This section describes a search among 16 crystals of space group P-3m1 for a volume per atom of 24.06 Å³, within a tolerance of 0.70 Å³. Each candidate was calculated in turn with r2SCAN as implemented in the unnamed code.

For all candidates, the mean atomic mass is already known. The values are given in the following table.

```json
[
  {"candidate": "Sr3SeS2", "mean atomic mass (u)": 67.7},
  {"candidate": "Ba2Ti3PbO9", "mean atomic mass (u)": 51.3},
  {"candidate": "Zr3C2", "mean atomic mass (u)": 59.5},
  {"candidate": "CrAg2O2", "mean atomic mass (u)": 59.9},
  {"candidate": "TiAl2", "mean atomic mass (u)": 33.9},
  {"candidate": "ZrTa", "mean atomic mass (u)": 136.1},
  {"candidate": "ZrTa5C6", "mean atomic mass (u)": 89.0},
  {"candidate": "In2S3", "mean atomic mass (u)": 65.2},
  {"candidate": "LuGa2InO6", "mean atomic mass (u)": 52.5},
  {"candidate": "VCuS2", "mean atomic mass (u)": 44.7},
  {"candidate": "BaCaLi2Bi2", "mean atomic mass (u)": 101.5},
  {"candidate": "V3MoC2", "mean atomic mass (u)": 45.5},
  {"candidate": "Pb3Te2S", "mean atomic mass (u)": 151.5},
  {"candidate": "Al3Ni2Ru", "mean atomic mass (u)": 49.9},
  {"candidate": "MgZn2N2", "mean atomic mass (u)": 36.6},
  {"candidate": "In2BSb3", "mean atomic mass (u)": 101.0}
]
```

For crystals of space group P-3m1, earlier results indicate that the volume per atom is mostly larger where the mean atomic mass is higher. The choice of candidates follows this trend.

For the first candidate, VCuS2, the calculation yields a volume per atom of 15.22 Å³. Too low a value calls for a higher mean atomic mass. The next candidate is In2BSb3, at 101.0 u, and it gives 24.18 Å³. That matches the target of 24.06 Å³, so this is the crystal sought, found after two runs.